We need the pressure that brings the lattice parameter c of Si2N2O (Cmc2_1) to 4.7699 Å, within 0.0100 Å. Runs are made with PET-MAD-S 1.6 in UPET. Results can be obtained only for 0, 5, 10 and 20 GPa.

We begin at 0 GPa and get 4.8648 Å.

The last result was too high. The next step follows because pressure usually shortens the lattice parameters. It is 5 GPa, which gives 4.8022 Å.

Right direction, too small a step. We go on to 10 GPa. Result: 4.7391 Å.

The target 4.7699 Å sits between the results for 5 GPa and 10 GPa. These settings are neighbours, and no setting lies between them. Neither result is within the tolerance. Best result: 4.7391 Å, from 10 GPa. Estimated crossing point on a straight line: about 7.6 GPa.